### Finding the biaxial strain in the (001) plane that gives Si5C3 (Cm) a wanted density

For Si5C3 (Cm), we look for the biaxial strain in the (001) plane that brings the density to 2.95 g/cm³, within 0.01 g/cm³. Each setting is calculated with r2SCAN, using VASP 6.6.1. The calculations are limited to -2.4, -1.6, -0.8 and 0 %, and no other settings are possible.

We start at 0 % and obtain 2.89 g/cm³. Current value: too low. Because stretching a crystal usually lowers its density, the search moves toward -1.6 %. Result: 2.95 g/cm³. The result falls within the tolerance. No further runs are needed.